The task is to find which of 12 films that contain niobium has a density of states near the Fermi level of 0.83 states/eV per atom, to within 0.02 states/eV per atom. Calculations with PBEsol in the unnamed plane-wave code give the density of states near the Fermi level of one candidate at a time.

The table below collects the mean nearest-neighbour distance of every candidate, taken from earlier calculations.

| candidate | crystal structure | film | mean nearest-neighbour distance (Å) |
|---|---|---|---|
| NbVC2(11-20) | P-6m2 | 8.8 Å | 2.034 |
| NbVSi4(0001) | – | 9 Å, V at the surface | 2.478 |
| Nb2Te3(100) | C2/m | 6.2 Å | 2.761 |
| ZrHfTa2NbC5(010) | Imm2 | 9.0 Å | 2.171 |
| TiTa2Nb2N5(100) | C2/m | 3.5 Å | 2.035 |
| NbNi4P2(001) | P4_2/mnm | 8.8 Å | 2.254 |
| Nb7Ru(100) | I4/mmm | 6.9 Å | 2.737 |
| YNbN2(11-20) | P6_3/mmc | 7.9 Å | 2.143 |
| Ta2Nb2C3(11-20) | R3m | 4.7 Å | 2.068 |
| Nb2Cu3O8(001) | P-1 | 11.5 Å | 1.878 |
| NbN(11-20) | WC type | 10.3 Å | 2.153 |
| ZrNb3C4(11-20) | R-3m | 4.8 Å | 2.169 |

The choice follows a trend from earlier results for films that contain niobium: those with a larger mean nearest-neighbour distance mostly have a higher density of states near the Fermi level.

The first candidate is YNbN2(11-20), and its density of states near the Fermi level is 0.49 states/eV per atom.

To raise the result, the next candidate is NbVSi4(0001), whose mean nearest-neighbour distance of 2.478 Å is larger. It gives 0.74 states/eV per atom.

Too low, so we pick a crystal with a larger mean nearest-neighbour distance. The choice is Nb7Ru(100), at 2.737 Å, which gives 1.16 states/eV per atom.

No untried candidate has a mean nearest-neighbour distance between 2.478 Å and 2.737 Å, the range in which the results so far and the guiding rule place the wanted crystal. The search therefore ends here, after three runs. It comes closest to the target of 0.83 states/eV per atom with NbVSi4(0001), at 0.74 states/eV per atom.